This search covers 11 crystals that contain palladium. The aim is a maximum zone-centre phonon frequency without LO shift of 550.02 cm⁻¹, with a tolerance of 20.00 cm⁻¹, and the maximum zone-centre phonon frequency without LO shift is computed with SevenNet-0 in SevenNet 0.13.0 for one candidate at a time.

Below is the mean atomic mass of each candidate, which is available before any of the new calculations.

| candidate | structure | mean atomic mass (u) |
|---|---|---|
| PdPt3Si4 | Pm | 100.5 |
| BePdF6 | R-3 | 28.7 |
| AgAuPd2Sn2 | P-3m1 | 125.9 |
| CoPdGe | P4/nmm | 79.3 |
| Sr2CdPdO4 | P4/mmm | 57.3 |
| Co3PdSi8 | Cmmm | 42.3 |
| PdPt3Si2Ge2 | Pm | 111.6 |
| PdWGe | P-62m | 121.0 |
| Pd3GePb2 | R-3m | 134.4 |
| Nd2PdO4 | I4/mmm | 65.6 |
| Co3Pd4Sn4 | P3m1 | 97.9 |

Within crystals that contain palladium, earlier results link a higher mean atomic mass to a lower maximum zone-centre phonon frequency without LO shift in most cases. This relation shapes the choice of candidates.

For the first candidate, AgAuPd2Sn2, the result is 127.35 cm⁻¹. Since the value is too low, we picked Co3PdSi8, which has a lower mean atomic mass of 42.3 u. The result is 375.44 cm⁻¹. This falls short of the target. A candidate with a lower mean atomic mass is needed, and BePdF6, with a mean atomic mass of 28.7 u, gives 546.89 cm⁻¹. This is within the tolerance, so this crystal is the one sought.